# A target electron affinity among films that contain titanium

Using HSE06 in the unnamed plane-wave code, candidates from 13 films that contain titanium are calculated one after the other until one has an electron affinity within 0.10 eV of 3.02 eV. Before these calculations, all crystal structures had been relaxed with PBEsol.

From earlier runs, the band gap of each candidate is as follows.

| candidate | crystal structure | film | band gap (eV) |
|---|---|---|---|
| TiNiGe(110) | – | 8 Å, Ge at the surface | 0.4 |
| BaTiS4(110) | C2/c | 12.7 Å | 2.3 |
| Cs2TiBr3Cl3(11-20) | R3m | 14.8 Å | 2.9 |
| SrCaTi2O6(100) | I-42m | 8.1 Å | 4.0 |
| Ti2Ni2SiGe(110) | – | 8 Å, Si at the surface | 0.4 |
| TiPtGe(110) | half-Heusler | 10.5 Å | 0.4 |
| SrTiO3(100) | I4/mcm | 5.5 Å | 4.8 |
| HfTiCo2Sb2(11-20) | R3m | 6.3 Å | 0.5 |
| ZrTiO4(001) | P2/c | 10.2 Å | 3.9 |
| TiO2(001) | I4_1/amd | 9.6 Å | 2.9 |
| Sc2TiSiO7(010) | Cm | 13.0 Å | 5.6 |
| TiSiN2O(010) | Cc | 8.7 Å | 2.9 |
| Ti2SeO3(001) | – | 9 Å, Se at the surface | 2.7 |

Within films that contain titanium, earlier results mostly pair a larger band gap with a smaller electron affinity. The selection follows this.

A first calculation on Cs2TiBr3Cl3(11-20) returns 4.35 eV. The result lies above the target, so the search moves to a larger band gap. Sc2TiSiO7(010), at 5.6 eV, gives 1.69 eV. The linear estimate from the last two results is a band gap of about 4.2 eV. Of the crystals left, SrCaTi2O6(100), at 4.0 eV, is nearest, and it gives 3.12 eV. This is the crystal we were looking for, so the search stops here.